## Locating a desired effective hole mass among crystals that contain strontium

To find a crystal with an effective hole mass of 0.89 mₑ (tolerance 0.03 mₑ) among 8 crystals that contain strontium, we calculated candidates individually with r2SCAN in VASP.

As a starting point, the following table gives the band gap of each candidate from earlier calculations.

```
candidate   structure  band gap (eV)
Ba3Sr2CaO6      P-62m            3.2
Sr2AuP        Heusler            0.8
SrS2           I4/mmm            1.9
SrZnO2           R-3m            2.7
BaSrCl2F2        Imma            6.2
SrCa2As2        P-3m1            1.9
SrSnS3         P6_3mc            0.5
Na2SrPbS4       I-42m            2.1
```

Earlier results for crystals that contain strontium show that those with a larger band gap mostly have a larger effective hole mass, and this trend guided the choice of candidates.

1. For Na2SrPbS4, the first candidate, the calculated effective hole mass is 1.32 mₑ.
2. Next, SrSnS3 was chosen for its smaller band gap of 0.5 eV, since the previous value was too high. It yields 0.69 mₑ.
3. From the last two results, a straight line meets the target at a band gap of roughly 1.0 eV. Among those left, Sr2AuP is nearest with 0.8 eV, and its result is 0.19 mₑ.
4. For Sr2AuP, the value departs from the target despite the rule of thumb, showing that the band gap is not all that matters. We proceeded with the search. Next, SrS2 was chosen for its larger band gap of 1.9 eV, since the previous value was too low. It yields 0.89 mₑ.

With this result within the tolerance, the crystal meets the target of 0.89 mₑ, and no further candidates were examined.